Out of 8 crystals that contain oxygen, which has a band gap of 5.0 eV, within 0.2 eV? I computed candidates one after another with r2SCAN+D3(BJ) in GPAW. Relaxation was done separately, with PBE+D3(BJ). The mean atomic mass is already known for each candidate:

```
candidate	structure	mean atomic mass (u)
NaLiH8C6N6O8	P1	10.7
AlHO2	Pmmn	15.0
As2IBrO2	P4mm	64.8
NaH4C3N3O4	P-1	11.3
CdPb3O4	P4mm	99.8
TlSbO2	P4mm	89.5
GeO2	P-3m1	34.9
In2IBrO2	P4mm	78.1
```

Among crystals that contain oxygen, those with a higher mean atomic mass have mostly had a smaller band gap in earlier results. That guides which candidate to try.

First up: CdPb3O4, giving 1.7 eV.

As the value fell short of the target, GeO2, whose mean atomic mass is lower at 34.9 u, was calculated next and gave 3.6 eV.

Fell short. Next, NaH4C3N3O4, whose mean atomic mass is lower at 11.3 u, gives 5.1 eV.

So the answer is NaH4C3N3O4, with 5.1 eV for a target of 5.0 eV, found in three runs.